At what biaxial strain in the (0001) plane is the maximum atomic spin moment of PrRu3B2 (P6/mmm) equal to 0.210 μB, within 0.002 μB? PBEsol calculations in VASP give the answer. The available settings are -3, -2, -1 and 0 %, and no others can be run.

A run at 0 % yields 1.609 μB.

Starting at the extreme setting left a value that is too high. Every remaining setting lies on one side. The next run uses −1 % and gives 0.211 μB. Close enough to the target. Search finished after two runs.